**Density of Ta2NbVO10 (Pm) as a function of biaxial strain in the (001) plane**

Goal: the biaxial strain in the (001) plane where Ta2NbVO10 (Pm)'s density comes to 5.952 g/cm³, within 0.010 g/cm³. Calculations are done with r2SCAN in VASP 6.6.1. Runs are possible only at -2.4, -1.6, -0.8 and 0 %.

We begin at 0 % and get 5.870 g/cm³. So far the value is too low. Since stretching a crystal usually lowers its density, we move to -0.8 %. The result is 5.925 g/cm³. The last step helped, but more is needed. So the next run is at -2.4 %. It gives 6.037 g/cm³. The target is between the values at -2.4 % and -0.8 %. We try -1.6 % and get 5.980 g/cm³. No available setting hits 5.952 g/cm³. It lies between the results for -1.6 % and -0.8 %, and both are outside the tolerance. The best is -0.8 %, with 5.925 g/cm³. A straight line between the two results gives about -1.19 %.

The table gives every run from above, in the order of calculation.

<table>
<tr><th>strain (%)</th><th>density (g/cm³)</th></tr>
<tr><td>0</td><td>5.870</td></tr>
<tr><td>-0.8</td><td>5.925</td></tr>
<tr><td>-2.4</td><td>6.037</td></tr>
<tr><td>-1.6</td><td>5.980</td></tr>
</table>